## Screening of crystals of space group P2/m for mean nearest-neighbour distance

The aim is to find, among 11 crystals of space group P2/m, one with a mean nearest-neighbour distance of 2.00 Å to within 0.02 Å. Candidates are calculated one after another using SevenNet-l3i5 in SevenNet 0.13.0.

The table below gives the mean atomic mass of each candidate, which is available in advance.

```
candidate,mean atomic mass (u)
HfCd4SnO8,62
Ti3NbO8,30
CoNi2Cu,60
CoPt,127
FeCo2Ni,58
W3Mo,162
LuYO3,62
ZrVMo2,84
Al7Co5Pt2,62
Sc2GaInN4,41
Al4Co3Ni2Ru3,59
```

Guided by earlier results for crystals of space group P2/m, in which a higher mean atomic mass mostly came with a larger mean nearest-neighbour distance, the search picks its candidates accordingly. As a starting point, CoNi2Cu is calculated, giving a mean nearest-neighbour distance of 2.47 Å. A lower mean atomic mass is needed after this high result, and Sc2GaInN4, at 41 u, is calculated next, giving 2.23 Å. Since the result exceeds the target, the next candidate is Ti3NbO8, with a lower mean atomic mass of 30 u. Its result is 1.99 Å. The search concludes with Ti3NbO8, whose value of 1.99 Å meets the target.